The task: find the biaxial strain in the (0001) plane at which LuYO3 (P3m1) has a band gap of 3.860 eV, within 0.007 eV. We calculate with PBEsol in GPAW 26.7.0. All structures here are relaxed beforehand with PBE. The answer has to come from a fixed set of settings, because runs are possible only at -3, -1.5, 0, +1.5 and +3 %.

We begin at 0 %, which gives 3.927 eV. That is too high, and one run does not show which way to go, so we try -3 %. It gives 4.059 eV. A linear estimate from the last two runs points to about +1.5 %. We run at +1.5 %, the closest setting we have, and get 3.879 eV. That brings us closer without reaching the target. We go further, to +3 %, which gives 3.846 eV. We find no setting within the tolerance. The results for +1.5 % and +3 % enclose the target, 3.860 eV, and +3 % lies closest at 3.846 eV. Drawing a straight line between the two, we estimate the target at about +2.4 %.